K3Sb (P6_3/mmc): which thickness of a film with (0001) faces gives an electron affinity of 2.047 eV, to within 0.007 eV? Calculations with LDA in CP2K should answer this. The crystal structures used here come from relaxations done with PBEsol. Only 5.3, 10.7, 16 and 21.4 Å can be run, and nothing else is available.

Starting at 16 Å gives 2.089 eV. Result above target, direction not yet known. A further run at 21.4 Å gives 2.116 eV.

Since the last step went away from the target, the next run is at 5.3 Å, on the other side. It gives 1.970 eV. With the target between the values at 5.3 Å and 16 Å, the next run is at 10.7 Å. That gives 2.050 eV. This is close enough to 2.047 eV, so the search ends here, after four runs.